Out of 9 crystals of space group P31m, we want the one with a minimum direct gap of 3.62 eV, give or take 0.08 eV. Each candidate gets its own r2SCAN+D3(BJ)-ATM run in the unnamed plane-wave code.

What we know going in is the mean atomic mass of every candidate:

| candidate | mean atomic mass (u) |
|---|---|
| GaIn5N6 | 61 |
| In5BN6 | 56 |
| B6Sb5P | 59 |
| Al6As5P | 47 |
| ScIn5N6 | 59 |
| AlIn5N6 | 57 |
| MgZn2Cd3O6 | 49 |
| Al5InN6 | 28 |
| Al5GaP6 | 33 |

Earlier results for crystals of space group P31m show a pattern. Those with a higher mean atomic mass mostly have a smaller minimum direct gap. We use that to pick the next candidate.

Let's begin with B6Sb5P. We get 1.26 eV.

The value is too low, so we move to a lower mean atomic mass. We take Al5GaP6 (33 u) and get 2.48 eV.

Too low. So next we want a lower mean atomic mass. That's Al5InN6, at 28 u. It gives 3.65 eV.

Good. This is the crystal we wanted.